**Finding a wanted Debye temperature among crystals that contain tin**

Among 13 crystals that contain tin, we look for a Debye temperature of 282.75 K, with a tolerance of 10.00 K. The Debye temperature is calculated with LDA in the unnamed plane-wave code, one crystal after another.

Earlier calculations give the mean nearest-neighbour distance for every candidate, as listed here.

| candidate | structure | mean nearest-neighbour distance (Å) |
|---|---|---|
| Li8SnO6 | P6_3cm | 1.909 |
| SnTe | R3m | 3.111 |
| Si2Sn3C | I-4m2 | 2.407 |
| Si7Ge3SnC5 | Cm | 2.008 |
| SrSn2PbO6 | P4/mmm | 2.177 |
| BaSrTiSnO6 | Pmm2 | 2.092 |
| Ti4Fe8Sn3C | Pm-3m | 2.419 |
| Si7Ge7SnC | R3m | 2.250 |
| Zn6SnO8 | Fm-3m | 2.085 |
| WMo2Sn6 | C222 | 2.859 |
| CaSn2PbO6 | P4/mmm | 2.161 |
| CaCoNiSn2 | I-4m2 | 2.618 |
| GeSnSeS3 | C2/m | 2.457 |

The choice is guided by a trend seen in earlier results for crystals that contain tin: a larger mean nearest-neighbour distance mostly means a lower Debye temperature.

Our first choice is SrSn2PbO6, with a result of 488.46 K.

Too high, so we pick a larger mean nearest-neighbour distance. For WMo2Sn6, with 2.859 Å, we get 345.79 K.

Since the value is too high, we move to SnTe, which has a larger mean nearest-neighbour distance (3.111 Å). The result is 233.27 K.

The search ends here without a match. Going by the results so far and the rule that guided the search, the crystal we want should have a mean nearest-neighbour distance between 2.859 Å and 3.111 Å, but none of the candidates we have not yet tried falls in that range. The closest result was that of SnTe, at 233.27 K.